### The minimum direct gap of crystals that contain silicon and the search for a target value

To find the crystal among 10 crystals that contain silicon whose minimum direct gap is 3.185 eV, within 0.090 eV, the candidates were calculated one by one with GPAW at the PBEsol+D3(BJ) level. For the structures, I used geometries that had been relaxed earlier with PBE.

Since the mean atomic mass is already available for every candidate, it is given in the following table.

```json
[
  {"candidate": "SiS2 (I-42d)", "mean atomic mass (u)": 31},
  {"candidate": "MgSiP2 (Pna2_1)", "mean atomic mass (u)": 29},
  {"candidate": "SiGeN2O (P2_1)", "mean atomic mass (u)": 29},
  {"candidate": "MgSiO3 (C2/c)", "mean atomic mass (u)": 20},
  {"candidate": "Si3N4 (P6_3/m)", "mean atomic mass (u)": 20},
  {"candidate": "Mg2SiSnO6 (Cm)", "mean atomic mass (u)": 29},
  {"candidate": "Mg2SiGeO6 (Cm)", "mean atomic mass (u)": 25},
  {"candidate": "SiC (P6_3mc)", "mean atomic mass (u)": 20},
  {"candidate": "Si7SnC8 (P3m1)", "mean atomic mass (u)": 26},
  {"candidate": "ZnAg2SiSe4 (I-4)", "mean atomic mass (u)": 78}
]
```

The choice of candidates was guided by earlier results for crystals that contain silicon, which show that those with a higher mean atomic mass mostly have a smaller minimum direct gap.

The first candidate is MgSiO3, whose minimum direct gap comes out as 4.560 eV.

Because the last result is too high, SiS2 was taken next, as its mean atomic mass of 31 u is higher, and the calculation gives 3.201 eV.

This is close enough to the target of 3.185 eV, so this crystal is the one that was sought, found after two runs.